Candidate crystals of three elements for a prescribed minimum direct gap

The search covers 10 crystals of three elements. The target is a minimum direct gap of 1.363 eV with a tolerance of 0.090 eV, and each candidate is calculated singly with LDA in CP2K.

Previous calculations have determined the mean nearest-neighbour distance of all candidates. The table gives these results.

```
candidate  structure  mean nearest-neighbour distance (Å)
Si4PbC5          I-4                                 1.90
CdPbS2          R-3m                                 2.76
Zn4SeS3        P-43m                                 2.32
AlGa3P4           Cm                                 2.34
Mg2SeS         P-4m2                                 2.48
Pb5Te4S         C2/m                                 3.09
MgZn3Te4        P3m1                                 2.63
Al2GaN3         P3m1                                 1.88
LaAgO2      P6_3/mmc                                 2.11
ZrSO          P4/nmm                                 2.34
```

For crystals of three elements, the minimum direct gap has mostly decreased as the mean nearest-neighbour distance increased in earlier results. The choice of the next candidate follows this pattern.

1. First, Al2GaN3 is examined. Its minimum direct gap is 3.228 eV.
2. This result is too high. A crystal with a larger mean nearest-neighbour distance is taken next. This is MgZn3Te4, with a mean nearest-neighbour distance of 2.63 Å, and it gives 1.352 eV.

The candidate MgZn3Te4 gives 1.352 eV and so meets the target of 1.363 eV. In all, two runs were made.